### Selecting among crystals of three elements by their shear modulus

This page records a search among 12 crystals of three elements for a shear modulus of 62.6 GPa (tolerance 5.0 GPa). Each candidate was calculated individually with SevenNet-0 as implemented in SevenNet 0.13.0.

The table below gives, for each candidate, the mean nearest-neighbour distance obtained in earlier calculations.

| candidate | structure | mean nearest-neighbour distance (Å) |
|---|---|---|
| Cd4HgO5 | I4/m | 2.3599 |
| HfTa2C3 | P-3m1 | 2.2592 |
| MgHfO3 | Cmce | 2.0754 |
| Al3InO6 | C2/m | 1.8449 |
| Y3InN4 | R-3m | 2.4257 |
| CoRuSi2 | P4/mmm | 2.4522 |
| Al2CuAg | P-6m2 | 2.6286 |
| CrMo3N4 | P2/m | 2.1208 |
| CsCdBr3 | cubic perovskite | 3.0410 |
| TaNbW2 | F-43m | 2.8088 |
| Ag2PdSn | Pm | 2.8385 |
| Sc2SiGe | Amm2 | 2.6411 |

In earlier results for crystals of three elements, crystals with a larger mean nearest-neighbour distance have mostly shown a lower shear modulus. This observation is used to choose among the candidates. The first candidate is Al3InO6, whose shear modulus comes out as 74.1 GPa. The value lies above the target. MgHfO3, whose mean nearest-neighbour distance is larger at 2.0754 Å, is therefore calculated next and gives 64.2 GPa. This crystal meets the target within the tolerance and is the one sought.